**Finding the biaxial strain in the (001) plane that gives K4ZnP2 (C222_1) a target band gap**

The question addressed here is what biaxial strain in the (001) plane gives K4ZnP2 (C222_1) a band gap of 1.456 eV, to within 0.010 eV. Each step is a calculation with r2SCAN, carried out in VASP 6.6.1. The available settings are limited to 0, +1.5, +3 and +4.5 %.

The search begins at 0 %, which yields 1.582 eV. The first run used a setting at one end of the available range, and its value was too high. Only settings on one side therefore remain, and the next is +1.5 %, which gives 1.528 eV. From a linear estimate the target should lie at roughly +3.5 %. The run is made at +3 %, the closest available setting, and returns 1.456 eV. The value is accepted, being within the tolerance, and the search ends.